**Finding the share of K replaced by Cs at which KH (rock salt) reaches a target transverse speed of sound**

Problem: for KH (rock salt), which share of K replaced by Cs brings the transverse speed of sound to 2.7 km/s within 0.1 km/s? Each trial is a PBEsol calculation in Quantum ESPRESSO 7.5. We may compute the crystal at 0, 25, 75 and 100 % and at no other setting.

Run 1, at 100 %, gives 1.4 km/s. The first run, at an end of the range, falls short, so the remaining candidates all lie on one side of it. The next, 25 %, yields 2.1 km/s. Not far enough yet. The next run, further along at 0 %, gives 2.7 km/s. Close enough to 2.7 km/s, within the tolerance. Done.

The complete sequence of runs is given in the table that follows.

<table>
<tr><th>share replaced (%)</th><th>transverse speed of sound (km/s)</th></tr>
<tr><td>100</td><td>1.4</td></tr>
<tr><td>25</td><td>2.1</td></tr>
<tr><td>0</td><td>2.7</td></tr>
</table>